We want to find the biaxial strain in the (010) plane at which Si2GeSnO8 (C2) has a strain normal to the plane of 0.902 %, with a tolerance of 0.080 %. To do this, we run r2SCAN calculations in VASP 6.6.1 at several settings. The available settings are -2, -1, +1 and +2 %. Any answer therefore has to be one of these values.

At +1 %, the starting point, the calculation yields -0.414 %. The result so far is too low. Since a crystal that is stretched in a plane usually gets thinner across it, the next setting should lie on the side that corrects this, so we ran -2 %, which gave 0.905 %. The value is within the tolerance, which completes the search after two runs. An interpolation between the runs suggests that about -1.99 % would give exactly 0.902 %.